**Screening crystals that contain aluminium for a target formation energy**

This memo covers a search through 13 crystals that contain aluminium for a formation energy of -0.99 eV/atom, with a tolerance of 0.10 eV/atom. I run HSE06 calculations in VASP 6.6.1 on one candidate at a time.

The table below lists the volume per atom of each candidate from earlier calculations.

\begin{tabular}{lrr}
\hline
candidate & structure & volume per atom (Å³) \\
\hline
Li2AlGaSe4 & I-4 & 23.280 \\
AlAg2BSe4 & I-4 & 21.869 \\
YAlIn2N4 & Cmmm & 11.889 \\
AlAuSeS & I2\_12\_12\_1 & 22.426 \\
AlCdAsSe & R3m & 25.450 \\
LaLuAl2O6 & P-3m1 & 12.393 \\
AlGaAg2Te4 & Pc & 30.834 \\
Al2AgAsSe2 & I-4m2 & 24.167 \\
NbAlO4 & P2\_12\_12 & 10.089 \\
AlGa3Te2S4 & Cm & 26.078 \\
YAl2InN4 & P2/m & 10.794 \\
AlAgS2 & P3m1 & 18.354 \\
Zn2AlPN4 & I-4 & 10.382 \\
\hline
\end{tabular}

I picked the candidate using earlier results for crystals that contain aluminium, where the formation energy is mostly higher when the volume per atom is larger.

For AlAg2BSe4, the first candidate, I get -0.46 eV/atom.

Since the result is above the target, I picked a crystal with a smaller volume per atom: AlAgS2, at 18.354 Å³. It gives -0.81 eV/atom.

The value lies above the target, which points to a smaller volume per atom. The next candidate is YAlIn2N4, with 11.889 Å³, and it yields -0.58 eV/atom.

This is against the rule of thumb: YAlIn2N4 lies further from the target than before. Other factors besides volume per atom play a part, so I keep searching. Since the result is above the target, I picked a crystal with a smaller volume per atom: NbAlO4, at 10.089 Å³. It gives -2.91 eV/atom.

Linear estimate from the last two results: a volume per atom of about 11.572 Å³. Nearest remaining candidate: YAl2InN4, with 10.794 Å³. Result: -0.92 eV/atom.

That is within tolerance of the target, so this is the crystal the search was for.